## The biaxial strain in the (001) plane that gives ZnO (rock salt) a chosen in-plane stress

The target is an in-plane stress of 1.2 GPa for ZnO (rock salt), within 0.3 GPa. The setting to vary is biaxial strain in the (001) plane. Each run uses PET-OMat-S in UPET. The settings at which a calculation may be performed are restricted to -1.6, -0.8, +0.8 and +1.6 %.

Start at +1.6 %. The result is 2.3 GPa.

So far the result was too high. It is known that more stretching needs more tensile stress. That pointed to +0.8 % as the next setting. The run gave 1.2 GPa.

This result is within the tolerance. In total the search used two runs.